The aim is to find the pressure that brings the lattice parameter a of H2SeC6S2I2 (P-1) to 6.745 Å within 0.040 Å. We calculate this with rVV10 in the unnamed plane-wave code. We compute this quantity only at 0, 2, 4, 6 and 8 GPa.

The search begins at 0 GPa, which yields 7.432 Å. The value so far is too high. Since pressure usually shortens the lattice parameters, the next run uses 4 GPa, which gives 6.893 Å.

Drawing a straight line through the two latest results places the target at about 5.1 GPa. At the nearest setting, 6 GPa, we find 6.749 Å. This run satisfies the tolerance and completes the search.